# Effective hole mass across crystals that contain aluminium: locating a match

Task: among 12 crystals that contain aluminium, find one with an effective hole mass of 1.74 mₑ, within 0.06 mₑ. The effective hole mass is calculated one candidate at a time with revPBE in GPAW.

Earlier calculations give the band gap of each candidate:

| candidate | band gap (eV) |
|---|---|
| ScAl2GaN4 (P3m1) | 2.9 |
| AlGaInN3 (Imm2) | 1.1 |
| Al3As2P (Imm2) | 1.6 |
| Al3GaSbAs3 (R3m) | 0.6 |
| Al2GaInO6 (R3) | 2.9 |
| Al2GaB3P3N3 (P31m) | 0.9 |
| AlInO3 (R-3c) | 2.0 |
| GaAlP2 (P3m1) | 1.5 |
| Al3GaSb2As2 (Cmm2) | 0.4 |
| AlGaInP3 (Imm2) | 1.3 |
| LaAl2BiO6 (R32) | 2.6 |
| ScAlGaN3 (I4mm) | 0.9 |

The choice rests on earlier results for crystals that contain aluminium. There, the effective hole mass is mostly larger where the band gap is larger.

Starting with Al3GaSbAs3 gives 0.15 mₑ. Too low. A crystal with a larger band gap comes next: LaAl2BiO6, at 2.6 eV. It gives 1.76 mₑ. This is the crystal that was looked for.